Crystals that contain gallium with a prescribed band gap

Which of the 8 crystals that contain gallium has a band gap of 0.75 eV, within 0.07 eV, is found by calculating candidates in turn with r2SCAN in GPAW 26.7.0. The crystal structures had been relaxed with PBEsol beforehand.

The mean atomic mass is already known for each candidate and is listed below.

<table>
<tr><th>candidate</th><th>structure</th><th>mean atomic mass (u)</th></tr>
<tr><td>Ga5InAs6</td><td>Cm</td><td>76</td></tr>
<tr><td>Ga3AlN4</td><td>Cm</td><td>37</td></tr>
<tr><td>AlGa2As2P</td><td>C2</td><td>58</td></tr>
<tr><td>Al2GaP2N</td><td>Imm2</td><td>33</td></tr>
<tr><td>AlGa2In5P8</td><td>Pm</td><td>62</td></tr>
<tr><td>ScGa2InN4</td><td>P3m1</td><td>44</td></tr>
<tr><td>ScGaCu2O4</td><td>C2/m</td><td>38</td></tr>
<tr><td>GaAl3N4</td><td>Pm</td><td>26</td></tr>
</table>

Within crystals that contain gallium, earlier results show that candidates with a higher mean atomic mass mostly have a smaller band gap. The next candidate is chosen accordingly.

The search begins with Al2GaP2N, which gives 1.21 eV. Too high, so a higher mean atomic mass is chosen: Ga3AlN4, at 37 u. Result: 3.05 eV. For Ga3AlN4, the value moved away from the target. This shows that the mean atomic mass is not the only factor. We continue. Since the value exceeds the target, we move to a higher mean atomic mass and take Ga5InAs6, whose mean atomic mass is 76 u. The result is 0.74 eV. The tolerance is met, and the search ends with this crystal.